For a set of 14 crystals of space group P-43m, the task is to find one with an entropy at 298 K of 34.29 J/(K·mol of atoms), within 0.80 J/(K·mol of atoms). Candidates are calculated one by one with PBEsol in VASP. Below, the table lists the mean atomic mass of each candidate, which is already known.

\begin{tabular}{lr}
\hline
candidate & mean atomic mass (u) \\
\hline
Mg4Ni3AgSb4 & 72.4 \\
Cd3HgTe4 & 131.0 \\
Al3InP4 & 40.0 \\
Zn3BeTe4 & 89.4 \\
Mg4Cu4Sn3Sb & 69.1 \\
Ga4Sb3P & 84.4 \\
In4PN3 & 66.5 \\
Al4P3N & 26.9 \\
In4AsN3 & 72.0 \\
Zn4Te3S & 84.5 \\
Si7C & 26.1 \\
In4SbN3 & 77.9 \\
Zn4SO3 & 42.7 \\
Hf4Ni4Ge3Sn & 107.1 \\
\hline
\end{tabular}

Among crystals of space group P-43m, a higher mean atomic mass has mostly come with a higher entropy at 298 K in earlier results. The search used this to decide which candidate to try.

1. We start with Zn4Te3S, which gives an entropy at 298 K of 38.32 J/(K·mol of atoms).
2. This is too high, so a crystal with a lower mean atomic mass is next: Mg4Cu4Sn3Sb, whose mean atomic mass is 69.1 u. It gives 34.20 J/(K·mol of atoms).

The result matches the target of 34.29 J/(K·mol of atoms) within the tolerance, so this crystal is the one sought.